This search looks for a crystal with a maximum zone-centre phonon frequency without LO shift of 451 cm⁻¹, within 20 cm⁻¹, among 12 crystals that contain sulfur. Each candidate in turn gets an AM05 calculation in VASP 6.6.1. From earlier calculations, the mean nearest-neighbour distance of every candidate is already known:

| candidate | mean nearest-neighbour distance (Å) |
|---|---|
| Cd2PbSe2S (P-3m1) | 2.8250 |
| Au2S (Pn-3m) | 2.2721 |
| SnS (rock salt) | 2.8729 |
| CdS (rock salt) | 2.7087 |
| NiS (NiAs type) | 2.3373 |
| SrMgS2 (P4/mmm) | 2.8364 |
| HfSiS (P4/nmm) | 2.5706 |
| ZnS (wurtzite) | 2.3262 |
| AgGaS2 (I-42d) | 2.3458 |
| MgS (NiAs type) | 2.5987 |
| PbS (rock salt) | 2.9609 |
| Be4S3O (P-43m) | 1.8762 |

The choice follows a trend in earlier results for crystals that contain sulfur: where the mean nearest-neighbour distance is larger, the maximum zone-centre phonon frequency without LO shift is mostly lower. The search begins with PbS. Its maximum zone-centre phonon frequency without LO shift comes out at 59 cm⁻¹. Too low, so we turn to Au2S, whose mean nearest-neighbour distance of 2.2721 Å is smaller. It gives 403 cm⁻¹. Since the value is too low, the next choice is Be4S3O, with a smaller mean nearest-neighbour distance of 1.8762 Å. The calculation returns 700 cm⁻¹. Based on the completed runs and the rule that guides the search, the wanted crystal should show mean nearest-neighbour distance between 1.8762 Å and 2.2721 Å. None of the untried candidates lies in that window, so the search closes here. The nearest value belongs to Au2S, which gives 403 cm⁻¹.